Target electron affinity in films that contain sulfur

Using PBEsol in Quantum ESPRESSO, the electron affinity is calculated for candidates from 9 films that contain sulfur in turn until one lies within 0.06 eV of 4.94 eV. The following values of the band gap come from earlier calculations on the candidates.

```
candidate         crystal structure                   film  band gap (eV)
TiSnS4(110)                    Imma                 12.5 Å           0.44
ZnCd3Se2S2(010)                  Cm                  4.1 Å           2.37
CuAgS(010)                     Pnma                  7.9 Å           1.36
GaInTeS(100)                 Pmn2_1                  8.2 Å           0.47
MgHg4S5(100)                  I-4m2                  6.2 Å           0.83
Ca2ZrSnS6(010)               P2_1/c                  7.0 Å           1.24
Mg3Te2S(11-20)                 P3m1                  8.7 Å           2.41
Hg3Te2S(11-20)                 P3m1                  4.5 Å           1.25
Li2Ga2S3O(11-20)                  –  8 Å, O at the surface           2.23
```

The candidates are films that contain sulfur. For such films that contain sulfur, earlier results link a larger band gap with a smaller electron affinity in most cases. The choice relies on this link.

1. The first candidate is CuAgS(010), with an electron affinity of 4.14 eV.
2. Below target. Next is GaInTeS(100), chosen for its smaller band gap (0.47 eV), with the result 4.94 eV.

This crystal is the one that was looked for, and the search ends here.